The question addressed here is which of 11 crystals that contain zinc reaches a bulk modulus of 96 GPa, with a tolerance of 4 GPa. It is answered by calculating the bulk modulus with PET-OMat-S in UPET, candidate by candidate. Previous calculations give the following values of the formation energy for the candidates.

| candidate | structure | formation energy (eV/atom) |
|---|---|---|
| ZnFeCuMo | P4mm | 0.135 |
| ZnSiSbP | Pmm2 | -0.047 |
| Zn2Ge2AsP3 | C2 | -0.204 |
| Y2ZnPdSn4 | P4/mmm | -0.547 |
| ZnMo3N | Pm-3m | -0.111 |
| Nb4Zn3Ga6Si3 | Pmm2 | -0.243 |
| Zn5Te4S | R3m | -0.501 |
| ZnHgTeSe | P3m1 | -0.322 |
| ZnRhP2 | R3m | -0.164 |
| VMnZn | Ama2 | 0.094 |
| MgZn4Te2Se3 | R3m | -0.698 |

In earlier results for crystals that contain zinc, those with a higher formation energy have, for the most part, a higher bulk modulus. The selection of candidates takes this into account. For the first candidate, ZnHgTeSe, the calculation yields 41 GPa. With the value too low, ZnMo3N is chosen next for its higher formation energy of -0.111 eV/atom. The calculation returns 238 GPa. Linear estimation from the two latest results points to a formation energy near -0.263 eV/atom. The remaining candidate closest to this is Nb4Zn3Ga6Si3 (-0.243 eV/atom), for which the result is 124 GPa. After three runs, the search is closed without a result. The rule used to select candidates, taken together with the values already computed, places the required formation energy between -0.322 eV/atom and -0.243 eV/atom. No untried candidate lies in this range. Of the crystals examined, Nb4Zn3Ga6Si3 came nearest, with 124 GPa.